**Target elastic constant C13 among crystals of three elements**

The aim was to find which of 12 crystals of three elements had an elastic constant C13 of 58.09 GPa, within 4.00 GPa. The elastic constant C13 was calculated for one candidate at a time with MACE-MPA-0+D3(BJ) in MACE.

Earlier calculations had already given the mean nearest-neighbour distance of every candidate. These values are listed below.

| candidate | mean nearest-neighbour distance (Å) |
|---|---|
| Si4SnC5 (I-4m2) | 1.92 |
| Li2MgO2 (P-3m1) | 1.97 |
| LaSc2N3 (P-3m1) | 2.33 |
| YSc2N3 (P-3m1) | 2.29 |
| Sc2Te2Se (R3m) | 2.77 |
| Cs2RbI3 (I4/mmm) | 3.71 |
| NaNbO3 (R-3) | 2.00 |
| ScAl3O6 (R3) | 1.89 |
| Mg4Zn3O7 (R-3m) | 2.12 |
| In2TeSe (P3m1) | 2.75 |
| HfSeS (P3m1) | 2.57 |
| Zr2SeS3 (P3m1) | 2.58 |

Previous results for crystals of three elements indicated that the elastic constant C13 mostly fell as the mean nearest-neighbour distance rose, those with a larger mean nearest-neighbour distance having a lower elastic constant C13. The search followed this. The search began with NaNbO3, which gave 28.93 GPa. Being too low, the result pointed to a smaller mean nearest-neighbour distance. ScAl3O6 (1.89 Å) was calculated next and gave 114.01 GPa. From the last two results, a linear estimate placed the target near a mean nearest-neighbour distance of 1.96 Å. The candidate closest to this, Li2MgO2 with 1.97 Å, gave 58.82 GPa. Its result matched 58.09 GPa within the tolerance, which made it the crystal looked for.